The aim is to find the strain along [0001] under uniaxial stress at which the Fermi velocity of CuPt (R-3m) reaches 7.442 ×10⁵ m/s, to within 0.030 ×10⁵ m/s. The Fermi velocity is calculated with PBE in GPAW. Calculations are available only at the following settings: -2, -1, 0, +1 and +2 %.

A first calculation at 0 % gives 7.314 ×10⁵ m/s. This is too low, and one run does not show which way to move, so a second run is made at -1 %. It gives 7.141 ×10⁵ m/s. A straight line through the last two runs reaches the target at about +0.7 %. The nearest available setting is +1 %, which gives 7.446 ×10⁵ m/s. This value is acceptable, being within the tolerance, and the search concludes with three runs in all.